We look for a crystal among 11 crystals that contain aluminium whose bulk modulus is 192.3 GPa, to within 6.0 GPa. Each candidate is calculated separately with PET-OMat-S, using UPET 0.3.1.

The following table gives, for each candidate, the formation energy as found in earlier calculations.

| candidate | formation energy (eV/atom) |
|---|---|
| MgAl4 (R-3m) | 0.03 |
| Al5GaIn2 (Fmmm) | 0.12 |
| GaAlSb2 (R3m) | -0.14 |
| TiNbAl3PtRu4 (Amm2) | -0.69 |
| Al6As5P (P31m) | -0.50 |
| AlCu3Pt4 (I4/mmm) | -0.44 |
| Al3FeNi4 (Cmmm) | -0.49 |
| Al3Ga2Sb2As3 (R3m) | -0.26 |
| Sc5AlInN7 (Cm) | -1.49 |
| MgAl3B8 (C2/m) | -0.07 |
| Sc2Al3InN6 (P31m) | -1.19 |

To guide the choice, we rely on a trend seen in earlier results for crystals that contain aluminium: where the formation energy is higher, the bulk modulus is mostly lower. The first calculation, for Sc2Al3InN6, gives 152.3 GPa. Since we are below the target, we move to a lower formation energy. Sc5AlInN7, at -1.49 eV/atom, gives 190.3 GPa. This value matches the target of 192.3 GPa, so the crystal is the one sought, and we stop here.